### Which pressure brings the lattice parameter c of Co4Si3Ge (P2_1) to a set value

Using SevenNet-0 in SevenNet 0.13.0, we calculate the lattice parameter c of Co4Si3Ge (P2_1) at several values of the pressure until it reaches 6.26 Å, within 0.01 Å. Here the available settings are 0, 2.5, 5, 7.5 and 10 GPa, and results exist for no others.

A first calculation at 0 GPa yields 6.35 Å. We know that pressure usually shortens the lattice parameters. With the value so far too high, this tells us to continue with 5 GPa, and that run yields 6.30 Å. A straight line through the last two runs reaches the target at about 9.0 GPa. The nearest available setting is 10 GPa, which gives 6.26 Å. That is the answer: 10 GPa, with a value of 6.26 Å, meets the target of 6.26 Å, found after three runs.

Taken together, the runs described so far are these, listed in the order in which they were performed:

| pressure (GPa) | c (Å) |
|---|---|
| 0 | 6.35 |
| 5 | 6.30 |
| 10 | 6.26 |